Goal: a mean nearest-neighbour distance of 2.490 Å (within 0.002 Å) for Ge4Sn (R3m), reached by changing the biaxial strain in the (010) plane. Calculations were done with MACE-MPA-0 in MACE. The possible settings were -1.2, 0, +1.2 and +2.4 %, and runs were restricted to these.

We started at 0 %, which gave 2.509 Å. Because stretching a crystal usually moves its atoms apart and the last result was too high, the next setting followed directly: -1.2 %. Its run gave 2.490 Å. With that, the target was met and the search was closed.